This entry records a search for the pressure at which YScO3 (P6_3/mmc) has a density of 4.39 g/cm³, to within 0.01 g/cm³. All runs use PET-OMat-S+D3(BJ) in UPET. The accessible settings are limited to 0, 3, 6 and 9 GPa, and the answer is therefore confined to these values.

At 0 GPa, the result was 4.30 g/cm³. The present result is too low, and because pressure raises the density, the appropriate side of the range is clear. The next run, at 3 GPa, returned 4.39 g/cm³. This result falls within the accepted tolerance around the target of 4.39 g/cm³. No further setting was tested.